To find a crystal with a density of 3.21 g/cm³ within 0.10 g/cm³ among 12 crystals of three elements, candidates are calculated one after another with r2SCAN+D3(BJ) in GPAW.

Known values of mean atomic mass for the candidates are as follows.

| candidate | structure | mean atomic mass (u) |
|---|---|---|
| Ca3MgO | Pm-3m | 32 |
| AlGa2Sb3 | I-4m2 | 89 |
| B4SbN3 | P-6m2 | 26 |
| In3AsP2 | Imm2 | 80 |
| BaLi2S2 | P-3m1 | 43 |
| Zr3HfS8 | P-3m1 | 59 |
| BaAg2S2 | P-3m1 | 83 |
| WSeS | R3m | 98 |
| Na2HF | P4/mmm | 16 |
| Al3Sb2As | P3m1 | 67 |
| InAlSb2 | P-4m2 | 96 |
| SnSeS | R3m | 77 |

Earlier results for crystals of three elements show that those with a higher mean atomic mass mostly have a higher density, and this guides the choice of candidates.

1. The search opens with WSeS, at 8.51 g/cm³.
2. The next candidate, Na2HF, has a lower mean atomic mass of 16 u, chosen because the last result was too high. Its result is 2.18 g/cm³.
3. The next candidate, Ca3MgO, has a higher mean atomic mass of 32 u, chosen because the last result was too low. Its result is 2.21 g/cm³.
4. With the result below the target, the search moves to a higher mean atomic mass and takes BaLi2S2 (43 u), which gives 3.18 g/cm³.

With this result the crystal sought is found, and no further candidates are examined.